## Finding the isotropic strain that gives K2TiF6 (P-3m1) the wanted volume per atom

The task was to determine the isotropic strain that brings the volume per atom of K2TiF6 (P-3m1) to 14.94 Å³ within 0.10 Å³. I used r2SCAN in the unnamed code for this. As it stands, we can compute results at -5.99, -2.85, 0 and +1.27 % and at no other settings.

The starting point was 0 %, where the result was 14.40 Å³.

With the result too low, I relied on the fact that a stretched lattice has more volume per atom. That points towards +1.27 %, which gave 14.95 Å³. With this result the target is met within the tolerance, after two runs.